Among 8 tantalum-doped crystals, I searched for a substitution energy of 2.192 eV within 0.090 eV, running MACE-MPA-0 in MACE for one candidate at a time. Earlier calculations give the following changes in volume per atom for the candidates:

```
candidate	crystal structure	defect	change in volume (%)
ZrHfO4	P-4m2	Ta-doped, cell of 24 atoms	-1.10
ZrB2	P6/mmm	Ta-doped, cell of 24 atoms	-1.53
Hf2Nb3WN6	P3m1	Ta-doped, cell of 48 atoms	0.66
ZnS	zinc blende	Ta-doped, cell of 54 atoms	0.05
ScN	rock salt	Ta-doped, cell of 32 atoms	-1.43
BaSrHfTiO6	I-4	Ta-doped, cell of 40 atoms	1.18
HfV2	cubic Laves	Ta-doped, cell of 24 atoms	1.91
Mg2Zr3O8	P6_3mc	Ta-doped, cell of 26 atoms	-1.16
```

Previous results for tantalum-doped crystals say that a larger change in volume per atom mostly means a lower substitution energy, at least within this group. The search relies on that.

Ta-doped HfV2 first: -0.254 eV. Too low. Moving to a smaller change in volume per atom, I ran Ta-doped ZnS (change in volume per atom 0.05 %) and got 2.105 eV. This crystal meets the target within the tolerance. Total: two runs.